At which biaxial strain in the (001) plane does the mean nearest-neighbour distance of Ir5Sn7 (I4mm) reach 2.60 Å, within 0.01 Å? Calculations with PET-OMAD-S in UPET 0.3.1 answer this. Runs can be made at -4.5, -3, -1.5 and 0 % only.

A first calculation at -4.5 % yields 2.58 Å. The last result was too low. In general, stretching a crystal usually moves its atoms apart. This led to -3 % as the next setting, with a result of 2.60 Å. This is close enough to the target. The search took two runs in all.